At which biaxial strain in the (11-20) plane does the minimum direct gap of MgZnO2 (P3m1) come to 3.796 eV, within 0.010 eV? Calculations with GLLB-SC in GPAW answer this. All calculations start from structures that had already been relaxed with PBEsol. Runs are available only at the following settings: 0, +1, +2 and +3 %.

The first calculation is done at +1 % and comes out at 3.883 eV.

Too high so far. To find out which way to move, a second run is done at +3 %, with a result of 3.704 eV.

From a straight line through the two latest results, the target should be reached at roughly +2.0 %. At +2 %, the nearest setting available, the result is 3.797 eV.

That is within the tolerance, so the search ends here.